# Searching crystals that contain carbon for a given elastic constant C44

Among 13 crystals that contain carbon, one with an elastic constant C44 of 107 GPa, within 3 GPa, is wanted. Calculations with SevenNet-0 in SevenNet treat one candidate at a time. The formation energy of each candidate has been calculated before. The table that follows reports these results.

```json
[
  {"candidate": "TiMoC (R3m)", "formation energy (eV/atom)": -0.5382},
  {"candidate": "Nb2W2C3 (I4/mmm)", "formation energy (eV/atom)": -0.2767},
  {"candidate": "Hf2TaC3 (I4/mmm)", "formation energy (eV/atom)": -0.9118},
  {"candidate": "Hf5Al2C3 (R-3m)", "formation energy (eV/atom)": -0.7950},
  {"candidate": "Ti3Ta3Si2C4 (P3m1)", "formation energy (eV/atom)": -0.7845},
  {"candidate": "TaNbC2 (P4/mmm)", "formation energy (eV/atom)": -0.5903},
  {"candidate": "ScGaCdC2 (P-4m2)", "formation energy (eV/atom)": 0.6614},
  {"candidate": "TiNbInC (P6_3mc)", "formation energy (eV/atom)": -0.6228},
  {"candidate": "TiMoCN (R3m)", "formation energy (eV/atom)": -0.8190},
  {"candidate": "HfTa3C4 (Pm-3m)", "formation energy (eV/atom)": -0.7517},
  {"candidate": "Ta5NbC6 (P-6)", "formation energy (eV/atom)": -0.2016},
  {"candidate": "Ti4V2CN (P-3m1)", "formation energy (eV/atom)": -0.6112},
  {"candidate": "NbC (zinc blende)", "formation energy (eV/atom)": -0.0022}
]
```

Among crystals that contain carbon, a higher formation energy has in earlier results mostly gone together with a lower elastic constant C44. The search draws on this tendency.

The search starts with Ti4V2CN. The result is 28 GPa. Since the value is too low, the next candidate should have a lower formation energy. For TiMoCN (-0.8190 eV/atom), the result is 70 GPa. This is too low, so a crystal with a lower formation energy comes next. It is Hf2TaC3, with a formation energy of -0.9118 eV/atom, and it gives 109 GPa. The tolerance is satisfied. The search ends with this crystal.